What we set out to find was the pressure that brought the mean nearest-neighbour distance of Ge2SnSe3 (C2/m) to 2.820 Å within 0.003 Å, using PET-OMat-S calculations in UPET. Only the settings 0, 1.5, 3 and 6 GPa are admissible for the calculations.

To begin with we ran at 1.5 GPa, and the result was 2.813 Å. At this point the value was too low. We knew that pressure usually brings the atoms closer together, so we moved to 0 GPa, which gave 2.822 Å. So we had hit the target within the tolerance and stopped. Between the runs, an interpolation put exactly 2.820 Å at roughly 0.33 GPa.